For KTlBr2 (P-3m1), the biaxial strain in the (0001) plane giving a mean nearest-neighbour distance of 3.2117 Å within 0.0007 Å is located with LDA calculations in CP2K. Runs exist for -0.5, 0, +0.5 and +1 % and for no other setting.

At +0.5 %, the first run yields 3.2163 Å. -0.5 % is chosen next because the value is too high and stretching a crystal usually moves its atoms apart. It gives 3.2073 Å.

A linear estimate from the last two runs puts the target at about -0.01 %. The nearest setting available is 0 %, which gives 3.2116 Å. This is within tolerance of the target, and the search ends.